To find the biaxial strain in the (001) plane that gives HfSiO4 (F-43m) a volume per atom of 23.26 Å³ (within 0.02 Å³), I ran VASP with PBE at several settings. We can only run it at -2.4, -1.6, -0.8 and 0 %.

I began with a run at 0 %. It came out at 23.35 Å³.
The value is too high. From physics, stretching a crystal usually gives it more volume. So the next run uses −1.6 %. The result is 23.16 Å³.
A linear estimate from the last two runs puts the target near −0.76 %. I used −0.8 %, the closest setting available. The result was 23.26 Å³.
This lies within the tolerance of the target. The search took three runs.

Here are all the runs, in the order I made them.

```
strain (%),volume per atom (Å³)
0,23.35
-1.6,23.16
-0.8,23.26
```